Goal: find the biaxial strain in the (001) plane at which the volume per atom of YSc2N3 (I4/mmm) reaches 13.210 Å³, within 0.020 Å³. Calculated with LAK in VASP 6.6.1. We can compute at 0, +0.8, +1.6 and +2.4 % and at no other settings.

Started at 0 %. Result: 12.913 Å³.

Value too low at this point. Stretching a crystal usually gives it more volume, so we try +0.8 % next. The run gives 13.062 Å³.

From a straight line through the last two results: about +1.59 %. Nearest setting, +1.6 %, gives 13.215 Å³.

+1.6 % works. Value 13.215 Å³, on target. Three runs in all.